We search 14 crystals of four elements for one with a minimum direct gap of 1.80 eV to within 0.10 eV. Candidates are calculated one after another using LDA in CP2K.

Values of the mean nearest-neighbour distance are already available for all candidates from earlier calculations and are summarized in the following table.

```
candidate     structure  mean nearest-neighbour distance (Å)
Na2CaSnO4          C2/m                               2.1683
AlGa2InAs4           Pm                               2.4549
Al2InBN4          P-42m                               1.7601
CaSnI2F2           P4mm                               2.6574
ScAl2In2N5          R3m                               1.9637
Ga2In2Se3S         P3m1                               2.5098
Bi2Sb2Te3Se3         Pm                               2.9337
Mg5Te2Se2S         Imm2                               2.5864
ZrTiCo2Sb2        P-4m2                               2.5402
K2CdCl2F2        P4/mmm                               2.4853
SnH4N2F2           C2/m                               1.2943
ScAl4GaN6            Cm                               1.8901
Cd4Pb4SeS7           Cm                               2.5934
Y2Sc3InN6          C2/m                               2.2366
```

Earlier results for crystals of four elements show that those with a larger mean nearest-neighbour distance mostly have a smaller minimum direct gap. This tendency guides the choice among the candidates.

The search begins with SnH4N2F2. Its minimum direct gap is 3.48 eV. With the result above the target, we continue with ScAl4GaN6, whose mean nearest-neighbour distance is larger at 1.8901 Å. It gives 3.66 eV. The result for ScAl4GaN6 moved away from the target, against the rule of thumb, so the mean nearest-neighbour distance is not all that counts. The search continues. Since the result is too high, the next candidate should have a larger mean nearest-neighbour distance. We choose Mg5Te2Se2S, with 2.5864 Å, and obtain 1.86 eV. This crystal matches the target of 1.80 eV within the tolerance and is the one that was looked for.